**Searching among crystals of three elements for a wanted formation energy**

Using MACE-MPA-0 in MACE, we calculate the formation energy of one candidate at a time, looking among 10 crystals of three elements for one that gives -0.999 eV/atom within 0.090 eV/atom. The table below lists the mean nearest-neighbour distance of each candidate, taken from earlier calculations.

| candidate | mean nearest-neighbour distance (Å) |
|---|---|
| Lu2BiSb (R-3m) | 3.059 |
| TiAlN2 (R-3m) | 2.063 |
| Hf3V2N5 (Immm) | 2.158 |
| ZnSnS2 (P4/mmm) | 2.747 |
| Mg3SeS2 (Immm) | 2.617 |
| ZrNb3O8 (Pmm2) | 1.971 |
| ScAsO4 (I4_1/amd) | 1.796 |
| Fe3Co4Pt5 (Pmmm) | 2.621 |
| Mg5HgO6 (P4/mmm) | 2.101 |
| Mg5CdO6 (Cm) | 2.002 |

For crystals of three elements, earlier results suggest that a larger mean nearest-neighbour distance usually goes with a higher formation energy. This helps us decide which candidate to try.

Starting with Fe3Co4Pt5, we get a formation energy of -0.161 eV/atom.

The result is above the target. Following the rule of thumb, we move to a smaller mean nearest-neighbour distance and choose Hf3V2N5 (2.158 Å), which gives -1.487 eV/atom.

To bring the value up toward the target, we try Mg3SeS2, with a larger mean nearest-neighbour distance of 2.617 Å. The result is -1.356 eV/atom.

The search is now finished, and it has not found the crystal we were after. From the rule behind the search and the values computed so far, the mean nearest-neighbour distance should fall between 2.617 Å and 2.621 Å. Checking the remaining candidates shows that none of them is in this range. The nearest result came from Mg3SeS2, at -1.356 eV/atom.